### Share of Rb replaced by W needed for a given density in Rb (bcc)

At what share of Rb replaced by W is the density of Rb (bcc) equal to 2.76 g/cm³, within 0.60 g/cm³? PBEsol calculations in VASP 6.6.1 give the answer. The search is limited to 0, 25, 50, 75 and 100 %, as runs at other settings are not possible.

Starting at 75 % gives 14.77 g/cm³. The value is above the target. With one run the direction is unknown, so a second run follows at 100 %. It gives 19.41 g/cm³. A straight line through the two latest runs points to about 10 %. The run at 0 %, closest to it, gives 1.65 g/cm³. The target sits between the runs at 0 % and 75 %, so the next run is at 50 %, with 9.36 g/cm³. The results at 0 % and 50 % bracket the target. At 25 %, between the two, the result is 4.49 g/cm³. No setting meets the target. 0 % and 25 % are neighbours, and the target lies between their results, but neither is within the tolerance. The closest is 0 %, with 1.65 g/cm³. A straight line between the two results reaches 2.76 g/cm³ at about 10 %.